Here is how I found the share of O replaced by S at which MgZnCd2O4 (Amm2) has a density of 4.322 g/cm³, to within 0.080 g/cm³. All runs were done with MACE-MPA-0 in MACE. The settings open to us are 0, 25, 50, 75 and 100 %, and no other values can be run.

I started at 0 % and got 5.147 g/cm³.
With the first run at the very end of the range and its value too high, there was just one direction left to go. 25 % came next and gave 4.784 g/cm³.
A linear estimate from the last two runs gives roughly 57 %, and since 50 % is the nearest available setting, I ran that and obtained 4.328 g/cm³.
Since this lies within the tolerance, the search was complete after three runs.